Screening crystals of space group P3m1 that contain sulfur by mean nearest-neighbour distance

The task is to find which of 10 crystals of space group P3m1 that contain sulfur comes to a mean nearest-neighbour distance of 2.4617 Å, allowing 0.0060 Å. The candidates are calculated with LDA in SIESTA 5.4.2, one at a time.

Before the search starts, the mean atomic mass of each candidate is known. The values are given below.

```
candidate   mean atomic mass (u)
Zn6Se5S                       68
Al4Se3S                       47
GeSnSeS3                      61
TiMoSeS3                      53
TiNbSeS3                      53
TiSeS                         53
VMoSeS3                       54
Hf2MoSnS8                     69
Re4Te5SeS2                   127
NbWSe2S2                      83
```

Previous results for crystals of space group P3m1 that contain sulfur indicate that the mean nearest-neighbour distance is mostly larger where the mean atomic mass is higher. This relation guided the search. Starting with Al4Se3S, the mean nearest-neighbour distance comes out as 2.4122 Å. The result lies below the target, so Zn6Se5S is tried next, as its mean atomic mass is higher (68 u). It gives 2.3800 Å. The result for Zn6Se5S does not follow the rule of thumb and lies further from the target. This means that other things besides the mean atomic mass play a part, and the search goes on. Since the result is below the target, a crystal with a higher mean atomic mass is chosen next. This is NbWSe2S2, whose mean atomic mass is 83 u, and it gives 2.4675 Å. With this value inside the tolerance, this crystal is the one that was looked for.